Step by step: setting the density of states near the Fermi level of TiAl (WC type) with the pressure

Here we search for the pressure that gives TiAl (WC type) a density of states near the Fermi level of 1.22 states/eV per atom, to within 0.01 states/eV per atom. The calculations are done with RPBE, using ABINIT. To answer this, we work with a short list of settings: 0, 4, 8 and 12 GPa. No other settings can be used for the runs.

The search starts at 0 GPa, where the result is 1.30 states/eV per atom.

With 8 GPa, the next run gives 1.22 states/eV per atom. We chose this setting because the first run, made at one end of the range, gave a value that was too high, which leaves only the settings on one side. That result lies within the tolerance, and we can stop here. The search took two runs.